The aim is to find, among 12 crystals of space group P2_1/c, one with a minimum direct gap of 1.6 eV within 0.1 eV. Candidates are calculated one at a time with PBEsol in VASP 6.6.1.

From earlier calculations, the candidates have the following values of mean nearest-neighbour distance.

```
candidate  mean nearest-neighbour distance (Å)
YScGa2O6                                 1.911
LiNbO3                                   1.903
PbSe2O5                                  1.814
KHSO4                                    1.515
IrP2                                     2.256
LuYAl2O6                                 1.853
LiCO2                                    1.448
Cd3TeO6                                  2.033
CsInSe3                                  2.721
NbAlO4                                   1.916
LiSe2C                                   1.933
KLa2TaO6                                 2.118
```

Previous calculations on crystals of space group P2_1/c show a tendency for the minimum direct gap to be smaller when the mean nearest-neighbour distance is larger, and this informs the selection.

The search begins with KLa2TaO6. Its minimum direct gap is calculated as 4.1 eV. The value lies above the target. The next candidate has a larger mean nearest-neighbour distance: CsInSe3, at 2.721 Å, which gives 1.4 eV. As the value is below the target, IrP2 is tried next, having a smaller mean nearest-neighbour distance (2.256 Å). It yields 1.6 eV. With the target at 1.6 eV, this result is close enough, and the search concludes with this crystal.